## Searching crystals of the CdI2 type for a given density

Which of 11 crystals of the CdI2 type has a density of 14.145 g/cm³? A deviation of up to 0.400 g/cm³ is accepted. The density is computed with PBEsol in SIESTA 5.4.2, for one crystal after another. Each candidate's mean atomic mass is available before the search starts. The values are as follows.

| candidate | mean atomic mass (u) |
|---|---|
| Co2Pd | 74.76 |
| Al2Sn | 57.56 |
| PtTe2 | 150.09 |
| BaSi2 | 64.50 |
| Fe2Ni | 56.79 |
| Co2Pt | 104.32 |
| Al2Ge | 42.20 |
| Cu2Pt | 107.39 |
| Ag2F | 78.25 |
| Co2Ni | 58.85 |
| Al2In | 56.26 |

Among crystals of the CdI2 type, a higher mean atomic mass mostly goes with a higher density. The search uses this to choose the next candidate.

The first candidate is Ag2F. Its density comes out as 8.932 g/cm³. The value falls short of the target. A crystal with a higher mean atomic mass is chosen next: Cu2Pt, at 107.39 u. It gives 13.926 g/cm³. This is the crystal the search was looking for. It was found after two runs.